Search among 13 crystals that contain tin for a Debye temperature of 244.82 K (tolerance 10.00 K). Each candidate run separately, PET-OMAD-S in UPET.

Mean nearest-neighbour distance for each candidate, from earlier calculations:

```
candidate              mean nearest-neighbour distance (Å)
GeSn2Te2Se2 (C2/m)                                    2.81
Si9Sn (R3m)                                           2.37
ZnSnAs2 (I-42d)                                       2.49
Sc2ZnSnN4 (Pm)                                        2.05
Au3PtSn4 (P2/m)                                       2.76
Ge4SnPb3 (I-42m)                                      2.69
Zn4SiSn3P8 (C2)                                       2.35
Si5Ge3Sn4 (Cm)                                        2.45
GeSn2C (P3m1)                                         2.32
Cu3PtSn4 (P2/m)                                       2.61
Zn2SiSnBi4 (I-4)                                      2.72
LuZnSn (half-Heusler)                                 2.80
TaGe2Sn (P3m1)                                        2.54
```

Previous results for crystals that contain tin: larger mean nearest-neighbour distance, mostly lower Debye temperature. Used to order the candidates.

Began with Au3PtSn4, which gives 184.65 K. To bring the result up, Cu3PtSn4 is calculated next, with a smaller mean nearest-neighbour distance of 2.61 Å. It gives 244.07 K. This crystal fits. No further candidates checked.